We want the volume per atom of Ni3Ge (Cu3Au type) at 10.807 Å³, within 0.030 Å³. Calculations with r2SCAN in the unnamed plane-wave code tell us which pressure achieves this. Here the calculation accepts only a few settings, namely 0, 4, 8 and 12 GPa.

The first run, at 0 GPa, gives 11.022 Å³. The value so far is too high. Since pressure lowers the volume per atom, we move to 8 GPa, which gives 10.650 Å³. The last two runs, joined by a straight line, put the target at about 4.6 GPa. We take 4 GPa as the nearest setting and find 10.827 Å³. With this value inside the tolerance, the search is complete after three runs.